Selecting from crystals of four elements by effective electron mass

Using r2SCAN in VASP, the effective electron mass is calculated for candidates from 12 crystals of four elements in turn until one lies within 0.030 mₑ of 0.485 mₑ.

Earlier calculations give the band gap for every candidate, as shown in the following table.

```
candidate            band gap (eV)
LaAl2BiO6 (R32)               3.22
YSc2InN4 (I4/mmm)             1.04
AlGaIn3Sb5 (Cm)               0.36
SiGeS4O12 (P-1)               4.71
Ti2SiSnO8 (Imm2)              2.08
Mg5Zn3Se4S4 (Cm)              2.48
TaPb2BiO6 (Pmm2)              1.72
Sc3AlGa3N7 (Cm)               1.56
Al4As2PN (Cm)                 0.40
Zn6P3IBr2 (P31m)              0.59
Sr3Zr2SnO9 (P4/mmm)           3.68
Sc3AlIn2N6 (Cm)               1.80
```

In earlier results for crystals of four elements, the band gap and the effective electron mass mostly rise together: a larger band gap comes with a larger effective electron mass. This is used to select candidates. The first candidate is AlGaIn3Sb5, with an effective electron mass of 0.026 mₑ. To bring the value up, Sc3AlIn2N6 is calculated next, with a larger band gap of 1.80 eV. It yields 0.521 mₑ. On a linear estimate, the target corresponds to a band gap of about 1.70 eV. Among the candidates not yet tried, TaPb2BiO6 is closest with 1.72 eV. Its result is 0.566 mₑ. The value for TaPb2BiO6 went the wrong way, which shows that band gap does not fully determine the result. The search continues. Since the value is above the target, a crystal with a smaller band gap is chosen next. This is YSc2InN4 (1.04 eV), which gives 0.358 mₑ. Joining the two most recent results by a straight line indicates a band gap of about 1.46 eV. Among those left, Sc3AlGa3N7 (1.56 eV) lies nearest and gives 0.467 mₑ. The value falls inside the tolerance. This is the crystal the search was for.